Search among point defects in crystals that contain magnesium for a given substitution energy

The target was a substitution energy of 0.90 eV, within 0.10 eV, among 12 point defects in crystals that contain magnesium. Each candidate was calculated separately with PBEsol in GPAW. Earlier calculations had already given the change in volume per atom of every candidate. These values were as follows.

```
candidate	crystal structure	defect	change in volume (%)
Li11Mg	P-6m2	Zn-doped, cell of 48 atoms	-1.986
KMgP	P4/nmm	Ba-doped, cell of 24 atoms	0.378
MgGa2SnAs4	I-42m	Tl-doped, cell of 32 atoms	1.653
Mg3Zn5O8	Pm	F-doped, cell of 32 atoms	1.962
Mg2Ge	antifluorite	As-doped, cell of 24 atoms	-0.019
MgIn2S4	I4_1/amd	Sn-doped, cell of 28 atoms	0.584
Mg16ScAl12	I-43m	Sn-doped, cell of 29 atoms	0.818
MgGaAu	P-62m	Cu-doped, cell of 27 atoms	-1.848
MgAlB4	Immm	Hg-doped, cell of 24 atoms	4.839
MgZn3O4	P3m1	P-doped, cell of 32 atoms	3.523
MgCd4Te2Se3	Cm	Li-doped, cell of 30 atoms	-1.380
MgAl2	I4_1/amd	In-doped, +1.5% biaxial strain in the (001) plane, cell of 24 atoms	1.430
```

Among point defects in crystals that contain magnesium, a larger change in volume per atom had mostly gone with a higher substitution energy in earlier results, and the candidates were chosen accordingly. The first candidate was Sn-doped Mg16ScAl12, with a substitution energy of 0.02 eV. The result fell short of the target, and Tl-doped MgGa2SnAs4, whose change in volume per atom was 1.653 %, was chosen for its larger change in volume per atom. It gave 0.88 eV. This was the crystal that had been looked for, and the search ended.